The task is to find the biaxial strain in the (0001) plane that gives Bi2Te3 (R-3m) a volume per atom of 34.0 Å³, to within 0.1 Å³. The volume per atom is calculated with PBE+D3(BJ) in GPAW. Runs are possible at -1, 0, +1 and +2 % and at no other setting.

The first run, at +1 %, gives 33.7 Å³.

The value so far is too low. It is known that stretching a crystal usually gives it more volume. The next setting is therefore +2 %, on the side this points to. It gives 34.0 Å³.

The result falls within the tolerance around the target. The search is complete after two runs.